Calculations with PBEsol in GPAW are used to establish the pressure that gives MgZn3S4 (Pm-3m) a density of 4.598 g/cm³, to within 0.020 g/cm³. The available settings are restricted to 0, 2.5, 5, 7.5 and 10 GPa.

The initial run is carried out at 0 GPa and gives 4.471 g/cm³. Because pressure raises the density, a value that is too low indicates on which side the search should continue. Accordingly, 2.5 GPa is tried next, and 4.585 g/cm³ is obtained. The result agrees with the target, 4.598 g/cm³, to within the tolerance. The search is therefore stopped.